For GeO2 (Cc), the density depends on biaxial strain in the (001) plane. The aim is a value of 3.638 g/cm³, within 0.009 g/cm³. The calculations are done with PET-OMAD-S in UPET. The settings at which a calculation may be performed are restricted to -1.5, -0.75, 0, +0.75 and +1.5 %.

The first run is at 0 %. It gives 3.550 g/cm³.

So far the result was too low. It is known that stretching a crystal usually lowers its density. That pointed to -0.75 % as the next setting. The run gave 3.598 g/cm³.

A linear estimate puts the target near -1.38 %. The nearest setting available is -1.5 %. There the result is 3.641 g/cm³.

The target is met within the tolerance. That ends the search after three runs.